## Minimum direct gap of Cd3Br4F2 (I4/mmm) as a function of pressure

At which pressure does Cd3Br4F2 (I4/mmm) have a minimum direct gap of 3.55 eV, within 0.01 eV? To be answered by GLLB-SC calculations in GPAW. Before the runs, all structures had been relaxed with PBE. Runs are available only at 0, 1.5, 3 and 4.5 GPa.

Initial setting 0 GPa, result 3.32 eV.

Result of the first run is below the target. That run already sat at the limit of the range, so the search can only move one way. 3 GPa gives 3.53 eV.

The last step helped but did not reach the target, so 4.5 GPa is next. It gives 3.55 eV.

This is within the tolerance around the target of 3.55 eV, so the search ends here after three runs.